UPET calculations with PET-MAD-S 1.6 guide the search. The target is a mean nearest-neighbour distance of 2.402 Å for CdZnS2 (P3m1), within 0.001 Å. We vary the biaxial strain in the (0001) plane. Our data set gives results at -1, 0, +1 and +2 % only.

We begin with 0 %. This gives 2.387 Å. Physics points the way here: stretching a crystal usually moves its atoms apart. With the value too low, we pick +1 %. The result is 2.394 Å. The last two runs give a linear estimate of about +2.1 %. We choose +2 %, the closest setting, and find 2.401 Å. That is close enough to 2.402 Å, and we stop here after three runs.